# Tuning the mean nearest-neighbour distance of LaAlO3 (cubic perovskite) by strain along [111] under uniaxial stress

The question here is which strain along [111] under uniaxial stress gives LaAlO3 (cubic perovskite) a mean nearest-neighbour distance of 2.021 Å, within 0.001 Å. We calculate the mean nearest-neighbour distance with PBEsol, using GPAW. The calculations are possible at -4.5, -3, -1.5 and 0 % and at no other setting.

The first run, at 0 %, gives 2.047 Å.

The current value is too high, and stretching a crystal usually moves its atoms apart. The next setting is therefore -3 %. It returns 2.029 Å.

From a linear estimate based on the last two runs, we expect the target near -4.3 %. We run at -4.5 %, the closest available setting, and obtain 2.021 Å.

This meets the target of 2.021 Å within the tolerance, and the search finishes after three runs.